From 13 crystals that contain aluminium, a crystal with a volume per atom of 11.820 Å³, within 0.700 Å³, is to be found. Candidates are calculated singly with r2SCAN+rVV10 in VASP. For each candidate, the known mean atomic mass is given in the following table.

| candidate | structure | mean atomic mass (u) |
|---|---|---|
| Y6AlGaC2 | Fm-3m | 65.4 |
| TiTaAl2 | P4/mmm | 70.7 |
| AlGa2SbAs2 | P3m1 | 73.0 |
| Al2GaSb3 | Imm2 | 81.5 |
| Al2SbP | R3m | 51.7 |
| Ti2Al3PtRu4 | R3m | 77.6 |
| AlSbP2 | Cm | 52.7 |
| MnAl | P4/mmm | 41.0 |
| Al2GaAs3 | P3m1 | 58.1 |
| GaAlSb2 | P3m1 | 85.1 |
| LaLuAl2O6 | P4/mmm | 46.4 |
| Sc3AlN4 | Cmmm | 27.2 |
| Al2SbAs | R3m | 62.7 |

For crystals that contain aluminium, earlier calculations indicate that the volume per atom is mostly larger where the mean atomic mass is higher. Candidates are selected with this in mind. The search starts with AlGa2SbAs2, for which 24.555 Å³ is obtained. The result is too high. MnAl, whose mean atomic mass is lower at 41.0 u, follows and gives 13.247 Å³. Too high. A lower mean atomic mass is chosen next, that of Sc3AlN4 (27.2 u), which yields 10.666 Å³. No crystal meeting the target of 11.820 Å³ was found. The results and the search rule place the required mean atomic mass in the interval from 27.2 u to 41.0 u, and this interval is not reached by any candidate not yet computed. The result closest to it was that of Sc3AlN4, with 10.666 Å³.